Finding the biaxial strain in the (001) plane at which Ag6AuPd (P4/mmm) reaches a given mean nearest-neighbour distance

The mean nearest-neighbour distance of Ag6AuPd (P4/mmm) should reach 2.8351 Å, within 0.0050 Å. The biaxial strain in the (001) plane needed for this is found from r2SCAN calculations in GPAW 26.7.0. Calculations are available only at the following settings: -2.4, -1.6, -0.8 and 0 %.

The first run, at 0 %, gives 2.8706 Å. The value so far is too high. Since stretching a crystal usually moves its atoms apart, the next run uses −1.6 %, which gives 2.8439 Å. By a linear estimate, the target lies at about −2.13 %. The next run uses the nearest available setting, −2.4 %, and gives 2.8208 Å. Neither −2.4 % nor −1.6 % gives a result within the tolerance, although the target of 2.8351 Å lies between their results and no setting exists between them. The closer of the two is −1.6 %, with 2.8439 Å. Linear interpolation puts the target near −1.90 %.

The table lists each of these runs in sequence.

```json
[
  {"strain (%)": 0, "mean nearest-neighbour distance (Å)": 2.8706},
  {"strain (%)": -1.6, "mean nearest-neighbour distance (Å)": 2.8439},
  {"strain (%)": -2.4, "mean nearest-neighbour distance (Å)": 2.8208}
]
```